## Which of the crystals that contain aluminium has the wanted density

We seek, among 12 crystals that contain aluminium, a crystal with a density of 7.8 g/cm³. A deviation of 0.2 g/cm³ is accepted. Each candidate is calculated separately with rev-vdW-DF2, using VASP.

We already know the mean atomic mass of all candidates. It is listed below.

```
candidate	mean atomic mass (u)
Sc3AlN4 (Pmmm)	27
Al2SbAs (P4/mmm)	63
Al2InTlBr8 (P-1)	84
AlP (P-6m2)	29
GaAlP2 (P3m1)	40
YAlB2N4 (P-6m2)	24
AlB3PN3 (P-6m2)	17
AlB5PN5 (P3m1)	15
AlP (zinc blende)	29
AlAuTeSe (P4/nmm)	108
Ta2Al3Ir (P6_3/mmc)	106
Al2B2SbN3 (P-6m2)	30
```

Earlier results suggest a rule that holds for crystals that contain aluminium. Where the mean atomic mass is higher, the density is mostly higher as well. We follow this rule in choosing candidates.

The first candidate is Sc3AlN4. Its density comes out as 4.2 g/cm³.

Too low. We move to a higher mean atomic mass and select Al2SbAs, with 63 u. There the value is 4.9 g/cm³.

The result lies below the target. We therefore turn to a crystal with a higher mean atomic mass: AlAuTeSe, at 108 u. Its value is 7.7 g/cm³.

The result matches the target of 7.8 g/cm³. This crystal is the one sought.